The aim is to find, among 14 crystals of space group Cmmm, a crystal whose band gap on the k-point mesh is 1.08 eV to within 0.07 eV. Each candidate is calculated in turn with PBE+U using VASP. Zero stands for any gap under 0.1 eV. For all candidates the mean atomic mass is known in advance, as shown in the following table.

| candidate | mean atomic mass (u) |
|---|---|
| Eu3In7Ni2 | 115 |
| Li5CoOF5 | 17 |
| MnCoPt2O6 | 60 |
| La4ZnCoO8 | 58 |
| Ba4VFeO8 | 56 |
| Co5AgF12 | 35 |
| Ba2NiCu2O5 | 54 |
| Sr4VOsO8 | 51 |
| CoPt2IrO6 | 74 |
| KCo2F7 | 29 |
| Gd2Fe3Si6 | 59 |
| Gd5Ga11Ni6 | 87 |
| K2VW5O18 | 51 |
| Ca4NiMoO8 | 32 |

In earlier results for crystals of space group Cmmm, those with a higher mean atomic mass have mostly had a smaller band gap on the k-point mesh, and this guides the choice here. For the first candidate, Gd2Fe3Si6, the calculated band gap on the k-point mesh is 0.00 eV. Being too low, this calls for a candidate with a mean atomic mass that is lower. Li5CoOF5, at 17 u, gives 1.09 eV. This is the one we were after, which ends the search after two runs.